**Biaxial strain in the (001) plane as a means of setting the Fermi velocity of VIr (P4/mmm)**

For VIr (P4/mmm), the biaxial strain in the (001) plane is sought that yields a Fermi velocity of 4.621 ×10⁵ m/s, with a tolerance of 0.020 ×10⁵ m/s. Answers are obtained from PBEsol calculations carried out with GPAW 26.7.0. Calculations could be carried out only at -0.75, 0, +0.75 and +1.5 %.

The first run, at 0 %, gives 4.496 ×10⁵ m/s. Because the value is too low and one run alone does not reveal which way to proceed, a second calculation at -0.75 % is carried out. It returns 4.634 ×10⁵ m/s. This falls within the tolerance, and the search is accordingly concluded.